**Pressure needed for a chosen mean nearest-neighbour distance in TaNbO4 (Cmmm)**

I look for the pressure that gives TaNbO4 (Cmmm) a mean nearest-neighbour distance of 2.008 Å, within 0.003 Å. Method: PBEsol, run in Quantum ESPRESSO 7.5. Runs are possible at 0, 5, 10 and 20 GPa only.

At 0 GPa the result is 2.013 Å.

The value so far is too high. Since pressure usually brings the atoms closer together, I moved to 5 GPa, which gave 1.998 Å.

The search ends without a match. 0 GPa and 5 GPa are neighbouring settings whose results bracket 2.008 Å, yet both miss the tolerance. I keep 0 GPa as the closest, at 2.013 Å. Interpolating linearly, 2.008 Å would be reached at about 1.7 GPa.